### A search among bromine-doped crystals for a given maximum gap near the Fermi level

We calculate the maximum gap near the Fermi level of 12 bromine-doped crystals one after the other with r2SCAN in the unnamed plane-wave code, until a value lies within 0.1 eV of 1.3 eV.

The candidates and their distances to the site's neighbours, as obtained in earlier calculations, are as follows.

```
candidate   crystal structure                             defect  mean distance to neighbours (Å)
BaTe                CsCl type         Br-doped, cell of 32 atoms                           3.7260
CdCu2SiTe4              I-42m         Br-doped, cell of 32 atoms                           2.7566
NaCrS2                   R-3m         Br-doped, cell of 28 atoms                           2.7406
MgO2                     Pa-3         Br-doped, cell of 48 atoms                           2.2039
In2S3                    R-3c         Br-doped, cell of 30 atoms                           2.9628
MgZnSe2                  R-3m         Br-doped, cell of 52 atoms                           2.8910
HfO2                   P2_1/c         Br-doped, cell of 24 atoms                           2.5539
SrTiO3       cubic perovskite         Br-doped, cell of 40 atoms                           2.3320
Sb2Te3                      –  Br-doped, sheet, cell of 35 atoms                           3.1231
Zn2SeS                 Pmn2_1         Br-doped, cell of 32 atoms                           2.6856
Ge4Te3S                    Cm         Br-doped, cell of 32 atoms                           2.9484
GaCuTeSe           I2_12_12_1         Br-doped, cell of 32 atoms                           2.7182
```

Among bromine-doped crystals, a larger distance to the site's neighbours has mostly gone with a smaller maximum gap near the Fermi level in earlier results, and the search uses this as a guide.

First, Br-doped Ge4Te3S is calculated. Its maximum gap near the Fermi level is 0.4 eV. Below target, so the search moves to Br-doped HfO2, with a smaller distance to the site's neighbours (2.5539 Å), and obtains 3.3 eV. A linear estimate from the last two results points to a distance to the site's neighbours near 2.8260 Å. The closest remaining candidate is Br-doped MgZnSe2, at 2.8910 Å, with 0.9 eV. Joining the last two results by a straight line gives a distance to the site's neighbours of roughly 2.8348 Å. Among those left, Br-doped CdCu2SiTe4 is nearest at 2.7566 Å. It yields 0.3 eV. Contrary to the rule of thumb, Br-doped CdCu2SiTe4 lies further from the target than the previous candidate. The distance to the site's neighbours evidently does not decide the outcome alone, and the search goes on. Since the value is below the target, the next candidate has a smaller distance to the site's neighbours: Br-doped Zn2SeS at 2.6856 Å, giving 2.0 eV. The result exceeds the target. Moving to a larger distance to the site's neighbours, we take Br-doped NaCrS2 (2.7406 Å), which gives 1.4 eV. This is the crystal the search was looking for.